# Matching a target mean nearest-neighbour distance among crystals of space group Cmce

Which of 13 crystals of space group Cmce has a mean nearest-neighbour distance of 2.849 Å, within 0.030 Å? The mean nearest-neighbour distance is calculated for one candidate at a time with PBEsol in VASP 6.6.1.

The candidates and their known mean atomic mass are as follows:

```
candidate	mean atomic mass (u)
In	114.8
NiGe2	68.0
LaSb2	127.5
La2NiO4	57.2
Sb2S	91.9
PtGe2	113.4
Ba2PtH6	52.9
CoSi2	38.4
La2Ni3	90.8
Ba2PdH6	43.0
PdGe2	83.9
Ag2AuBi2	166.1
MoBi2O6	67.8
```

Earlier results for crystals of space group Cmce show that a higher mean atomic mass mostly goes with a larger mean nearest-neighbour distance. This guides the choice among the candidates. The search starts with PdGe2. The result is 2.578 Å. The result is below the target, so a crystal with a higher mean atomic mass comes next. This is PtGe2, with 113.4 u. Its result is 2.576 Å. This is a step away from the target, contrary to the rule of thumb. The mean atomic mass of PtGe2 did not predict it well. The search continues. Since the value falls short of the target, the next candidate should have a higher mean atomic mass. The choice falls on LaSb2 (127.5 u), which gives 3.045 Å. A straight line through the last two results reaches the target at a mean atomic mass near 121.6 u. The closest candidate still left is In (114.8 u), which gives 2.840 Å. This crystal is the one sought. No further candidates need checking.